Goal: find the strain along [100] under uniaxial stress that brings the band gap of ZrTi3O8 (Pm) to 3.040 eV within 0.010 eV, using PBEsol calculations in Quantum ESPRESSO 7.5. For this check, calculations are possible at -2, -1, 0, +1 and +2 % only, and I cannot add intermediate settings.

At 0 % the result is 2.957 eV. This is below the target, but one run alone does not show the trend. The second run, at -2 %, gives 3.045 eV. This meets the target: at -2 % the result is 3.045 eV. The search took two runs.